**Selecting among crystals that contain aluminium a crystal with a prescribed formation energy**

Using PBE in VASP, the formation energy is calculated for one candidate after another, in order to find which of 11 crystals that contain aluminium reaches -0.58 eV/atom within 0.05 eV/atom.

Earlier calculations give the following values of volume per atom for the candidates.

| candidate | volume per atom (Å³) |
|---|---|
| ErAl8Ni4 (I4/mmm) | 14.36 |
| Al5Sb2P3 (R3m) | 24.33 |
| NbAlCoNi (P4mm) | 13.01 |
| Zr2AlCo12Sn11 (P-6m2) | 15.97 |
| HfAl (WC type) | 19.64 |
| ZnAl4CdO8 (C2/m) | 10.37 |
| Ti3Al (P6_3/mmc) | 16.67 |
| AlFe3C (Pm-3m) | 10.57 |
| Ti4Al7Rh (Pmmm) | 15.69 |
| TaAlW4Mo2 (P4/mmm) | 16.15 |
| YSc2Al2N5 (C2/m) | 11.05 |

The choice is guided by earlier results for crystals that contain aluminium: where the volume per atom is larger, the formation energy is mostly higher as well.

The search begins with HfAl. Its formation energy is calculated to be -0.20 eV/atom. The result lies above the target. The next choice is therefore Ti3Al, whose volume per atom of 16.67 Å³ is smaller. Its result is -0.28 eV/atom. The value is too high. Taking ErAl8Ni4 next, whose volume per atom is 14.36 Å³ and thus smaller, gives -0.59 eV/atom. As this agrees with the target value of -0.58 eV/atom within the tolerance, this crystal is the one sought.